This run series determines the biaxial strain in the (001) plane at which the mean nearest-neighbour distance of VInPb2O6 (Pmm2) reaches 1.949 Å, within 0.001 Å. Each run is an LDA calculation in CP2K. Calculations are restricted to the settings -1, 0, +1 and +2 %.

The first run is at +2 %. It gives 1.953 Å. The current value is too high. It is known that stretching a crystal usually moves its atoms apart. The search therefore moves to 0 %, which gives 1.946 Å.

Fitting a straight line to the last two runs gives an estimate of +0.9 %. The run is made at +1 %, the nearest available setting. The result is 1.949 Å. The target of 1.949 Å is reached within the tolerance. The search stops after three runs.